**Target band gap of Ca2IN (R-3m): search over strain along [11-20] under uniaxial stress**

At which strain along [11-20] under uniaxial stress does the band gap of Ca2IN (R-3m) reach 2.16 eV, within 0.01 eV? Calculations with PBEsol in FLEUR answer this. No settings other than -3, -2, -1 and 0 % are available for runs.

The first run, at 0 %, gives 2.18 eV.
Because the first run, at the end of the range, already came out too high, the search moves to the remaining side and continues with -2 %: 2.05 eV.
Since the target falls between the results at -2 % and 0 %, the next run is at -1 %: 2.12 eV.
The search ends without a match. The results for -1 % and 0 %, which are neighbours, bracket 2.16 eV, yet both fall outside the tolerance. The closest is 0 % at 2.18 eV, and linear interpolation puts the target near -0.3 %.